The aim was to find the biaxial strain in the (0001) plane at which the density of AlBiO3 (R3c) reached 9.09 g/cm³, within 0.02 g/cm³. This was done with PET-OMAD-S+D3(BJ) calculations in UPET. Runs could be performed only at -2.25, -1.5, -0.75 and 0 %.

A first run was made at 0 % and gave 8.79 g/cm³. The result up to this point had been too low. As stretching a crystal usually lowers its density, -1.5 % lay on the side that should correct this, and it gave 8.99 g/cm³.

A linear estimate from the last two runs put the target at about -2.25 %, so the next run was made at the nearest available setting, -2.25 %. It gave 9.09 g/cm³. The search was therefore finished, having reached 9.09 g/cm³ within the tolerance.

For reference, the runs were gathered in the following table in chronological order.

| strain (%) | density (g/cm³) |
|---|---|
| 0 | 8.79 |
| -1.5 | 8.99 |
| -2.25 | 9.09 |